Setting the band gap of ZnGa4CdO8 (C2/m) by varying the biaxial strain in the (001) plane

Calculations with PBE in VASP 6.6.1 are used to find the biaxial strain in the (001) plane at which the band gap of ZnGa4CdO8 (C2/m) equals 0.753 eV within 0.005 eV. The available settings are -1, -0.5, 0, +0.5 and +1 %. No other setting can be run.

The first run, at −0.5 %, gives 0.777 eV. That lies above the target. To find the direction, a second run is made at +0.5 %, and it gives 0.730 eV. A straight line through the last two runs reaches the target at about +0.01 %. The nearest available setting, 0 %, gives 0.754 eV. That result is within the tolerance, and the search stops after three runs.